The biaxial strain in the (0001) plane at which the volume per atom of AlN (wurtzite) reaches 10.13 Å³, within 0.02 Å³, is sought. It is determined by calculations with LDA in VASP. Runs are limited to the following settings: -1, 0, +1 and +2 %.

A first calculation is made at +2 %, with the result 10.55 Å³. Because stretching a crystal usually gives it more volume, a value that is too high indicates on which side the search should continue. Accordingly, +1 % is tried next, and 10.41 Å³ is obtained. The last two runs, joined by a straight line, put the target at roughly -1.0 %. The run is made at -1 %, the nearest available setting, and gives 10.13 Å³. The target of 10.13 Å³ is thus reached within the tolerance, and the search ends here.